### Determination of the biaxial strain in the (0001) plane at which ZnSiN2 (R3m) attains a prescribed maximum zone-centre phonon frequency without LO shift

The following question is considered: at which biaxial strain in the (0001) plane is a maximum zone-centre phonon frequency without LO shift of 1022.15 cm⁻¹ obtained for ZnSiN2 (R3m), within 3.00 cm⁻¹? It is answered by calculations with PBEsol in VASP. The settings open to calculation are restricted to -2.4, -1.2, 0, +1.2 and +2.4 %.

The first run, at +1.2 %, gives 985.64 cm⁻¹. The value obtained is too low. To establish which way to go, a further run is carried out at +2.4 %, which yields 973.28 cm⁻¹. A linear estimate from the last two runs places the target at about −2.3 %. The run is therefore made at −2.4 %, the nearest available setting, and yields 1028.98 cm⁻¹. Since the target falls between the values obtained at −2.4 % and +1.2 %, a run at 0 %, which lies between these settings, follows. The result is 999.04 cm⁻¹. The target lies between the results at −2.4 % and 0 %, so the next run is made at −1.2 %, between the two. It gives 1013.71 cm⁻¹. The target of 1022.15 cm⁻¹ lies between the results for the neighbouring settings −2.4 % and −1.2 %, but neither result falls within the tolerance. The closest is obtained at −2.4 %, with 1028.98 cm⁻¹. A linear interpolation between the two results reaches the target at about −1.9 %.

The runs described above are listed in the table below in the order in which they were carried out.

| strain (%) | max. phonon at Γ, no LO shift (cm⁻¹) |
|---|---|
| 1.2 | 985.64 |
| 2.4 | 973.28 |
| −2.4 | 1028.98 |
| 0 | 999.04 |
| −1.2 | 1013.71 |